### Search over biaxial strain in the (010) plane for a target Fermi velocity of PtMo (Pmma)

At which biaxial strain in the (010) plane does the Fermi velocity of PtMo (Pmma) reach 3.728 ×10⁵ m/s, within 0.010 ×10⁵ m/s? This is determined by calculations with PBEsol in the unnamed plane-wave code. The available settings are limited to -2.4, -1.6, -0.8 and 0 %.

At -1.6 %, 3.546 ×10⁵ m/s is obtained.

The value is below the target. A second run at -2.4 % is made to find the direction and gives 3.485 ×10⁵ m/s.

Wrong direction. A run on the other side, at 0 %, gives 3.722 ×10⁵ m/s.

This is within the tolerance, and the search ends.